# Biaxial strain in the (001) plane as a control of the volume per atom in AlAg2BS4 (I-4)

This section locates, by PBEsol calculations in ABINIT 10.8.3, the biaxial strain in the (001) plane for which the volume per atom of AlAg2BS4 (I-4) equals 18.251 Å³ within 0.020 Å³. Calculations are available only at -1.5, -0.75, 0, +0.75 and +1.5 %.

A first run at 0 % returns 18.166 Å³. It is known that stretching a crystal usually gives it more volume. As the result was too low, the search moved to +1.5 % and obtained 18.315 Å³. Drawing a straight line through the last two results gives about +0.86 % for the target. At +0.75 %, the nearest setting available, the result is 18.244 Å³. The target of 18.251 Å³ is thus met within the tolerance, and the search stops here.